Finding a match in minimum direct gap among crystals that contain selenium

The goal is to find, among 13 crystals that contain selenium, a crystal whose minimum direct gap is 1.585 eV to within 0.070 eV. The minimum direct gap was computed with HSE06 in VASP 6.6.1, candidate by candidate. For the geometries, I used structures that had already been relaxed with r2SCAN+D3(BJ), a different method.

The mean atomic mass is already known for every candidate:

| candidate | mean atomic mass (u) |
|---|---|
| Sb4Se3S3 (P2_1/m) | 82.01 |
| Hf2TiSe6 (P-3m1) | 97.63 |
| W4Te3Se5 (P3m1) | 126.08 |
| HfSe2 (CdI2 type) | 112.14 |
| Ga2In2TeSe3 (P3m1) | 91.70 |
| Bi4Te3Se3 (R3m) | 145.56 |
| PtSn2Se5S (Cm) | 95.49 |
| Bi2SeO5 (Aem2) | 72.12 |
| BiSbTeSe2 (R3m) | 123.26 |
| Mo2TeSeS2 (P3m1) | 77.10 |
| Bi3SbTe3Se3 (Cm) | 136.84 |
| Sb2Se3 (C2/m) | 96.09 |
| WSe3 (P4/ncc) | 105.19 |

Earlier results for crystals that contain selenium show that a higher mean atomic mass mostly goes with a smaller minimum direct gap, so that's a useful guide for picking the next candidate.

Starting with Bi4Te3Se3, the calculated minimum direct gap is 0.605 eV. That's too low, so next is a crystal with a lower mean atomic mass: BiSbTeSe2, at 123.26 u. It gives 0.941 eV. Going by a straight line through the last two results, the target sits at roughly 80.52 u in mean atomic mass. Next is Sb4Se3S3 (82.01 u), the closest match left, at 1.541 eV. This one meets the target of 1.585 eV, so the search ends here after three runs.